Goal: a band gap of 3.454 eV for BN (P6_3/mmc), within 0.010 eV, by adjusting the biaxial strain in the (0001) plane. All runs use LDA in FLEUR. The geometries come from a prior relaxation carried out with rev-vdW-DF2. Calculations can be run at -3, -2, -1 and 0 %, but not at values in between or beyond these.

My first run is at 0 % and gives 3.381 eV. Because the first run, at the end of the range, gave a value that was too low, I could only move in one direction. I chose -2 % and obtained 3.538 eV. Drawing a straight line through the last two points, I expect the target at about -0.9 %. The run at -1 %, the nearest setting, gives 3.459 eV. So the answer is -1 %, with 3.459 eV, found in three runs.